At what biaxial strain in the (0001) plane would the volume per atom of Si4GeSn3 (P3m1) reach 26.465 Å³, within 0.060 Å³? Calculations with PET-MAD-S 1.6 in UPET 0.3.1 were used to find out. Only a fixed set of settings was available for the simulations: -1.6, -0.8, 0, +0.8 and +1.6 %.

The search began at -0.8 %, which gave 25.541 Å³.

The value so far was too low. Since stretching a crystal usually gives it more volume, the next run used +0.8 %, which gave 26.167 Å³.

A linear estimate from the last two runs put the target near +1.56 %, so the run was made at +1.6 %, the closest setting available. It gave 26.481 Å³.

That was close enough to 26.465 Å³, and the search ended after three runs.